Finding a crystal with a given longitudinal speed of sound among crystals of space group R3 that contain oxygen

Which of 16 crystals of space group R3 that contain oxygen has a longitudinal speed of sound of 7.70 km/s, within 0.20 km/s? We calculated the longitudinal speed of sound one candidate at a time with SevenNet-l3i5 in SevenNet 0.13.0.

For each candidate the mean nearest-neighbour distance is already known from earlier calculations:

```
candidate    mean nearest-neighbour distance (Å)
NaNb2CuO6                                  1.978
ScIn3O6                                    2.128
In2GeSnO6                                  2.027
CaSc2TiO6                                  2.033
ScHfTiCuO6                                 1.991
GdGa3O6                                    1.991
MgZn3Cd2O6                                 2.028
SnSb2O6                                    2.060
GeSb2O6                                    1.995
PbSb2O6                                    2.077
ScAl3Ga4O12                                1.919
ScGa3O6                                    1.963
MgZnSn2O6                                  2.061
Zn2GeSnO6                                  1.968
NaAgBi2O6                                  2.196
Al2GaInO6                                  1.937
```

Among crystals of space group R3 that contain oxygen, a larger mean nearest-neighbour distance has mostly gone with a lower longitudinal speed of sound in earlier results, and this guides which candidate to try.

We started with SnSb2O6, which gives 3.31 km/s.

Since the result is too low, we chose Al2GaInO6, whose mean nearest-neighbour distance is smaller at 1.937 Å, and obtained 7.61 km/s.

At 7.61 km/s, Al2GaInO6 meets the target, which completes the search.